I want to find the biaxial strain in the (001) plane at which MgO (rock salt) has a band gap of 4.37 eV, to within 0.02 eV. The runs use PBE in Quantum ESPRESSO. The setup allows runs at -1.6, -0.8, 0, +0.8 and +1.6 %, with no settings in between or beyond these.

I start at 0 %, which gives 4.47 eV.

Too high so far. Since a single run gives no direction, a second one follows at +0.8 %, with 4.36 eV.

The result is within the tolerance, so no further runs are needed. The search took two runs in total.

Between the runs, an interpolation puts the exact value of 4.37 eV at about +0.727 %.